To find which of 12 films that contain germanium reaches an ionisation energy of 8.10 eV to within 0.20 eV, candidates were calculated in turn using r2SCAN+rVV10 as implemented in VASP. The underlying structures are those obtained from an earlier relaxation with PBEsol.

The band gap of each candidate is known from earlier calculations and is listed in the following table.

```
candidate         crystal structure                     film  band gap (eV)
SiGe(110)               zinc blende          7.8 Å, H-capped           1.44
PbGeO3(001)                    C2/m                   20.1 Å           1.50
SiGeO4(010)                    Cmmm                   12.3 Å           2.89
Ge3Sn(11-20)                    R3m          8.3 Å, H-capped           1.03
Al2Ge2O7(001)                  C2/c                    9.1 Å           4.07
GeTe(100)                         –  12 Å, Ge at the surface           0.38
Ge4SnTe5(010)                    Cm                    6.3 Å           0.45
GeSnTeS(11-20)                  R3m                    8.3 Å           0.80
Si2GeSn(11-20)                  R3m          8.2 Å, H-capped           1.40
TiGe2O6(001)                     C2                    5.8 Å           2.99
Ge2SnSe2S(11-20)               P3m1                    5.9 Å           0.54
Sr2Ca2SiGe(100)              Pmn2_1                    9.8 Å           0.41
```

Earlier results for films that contain germanium show that those with a larger band gap mostly have a higher ionisation energy, and this trend guided the choice. The search begins with Ge4SnTe5(010), which gives 4.77 eV. The value being too low, the search turns to SiGeO4(010), which has a larger band gap (2.89 eV). Its calculated value is 8.16 eV. This crystal is therefore the one that was sought, and the search ended there.